This entry records a search for the pressure at which TaPtS4 (P2/m) has a lattice parameter b of 3.464 Å, to within 0.002 Å. All runs use PBE+D3(BJ) in VASP 6.6.1. The accessible settings are limited to 0, 1, 2 and 3 GPa, and the answer is therefore confined to these values.

Starting at 0 GPa, the calculation yielded 3.495 Å. The present result is too high, and because pressure usually shortens the lattice parameters, the appropriate side of the range is clear. The next run, at 1 GPa, returned 3.484 Å. According to a linear estimate based on the last two runs, the target lies at about 2.8 GPa. The nearest possible setting is 3 GPa, and it gave 3.463 Å. The result agrees with the target of 3.464 Å within the tolerance, so no further runs are needed. The search took three runs.

For reference, all runs are collected in the following table in chronological order.

| pressure (GPa) | b (Å) |
|---|---|
| 0 | 3.495 |
| 1 | 3.484 |
| 3 | 3.463 |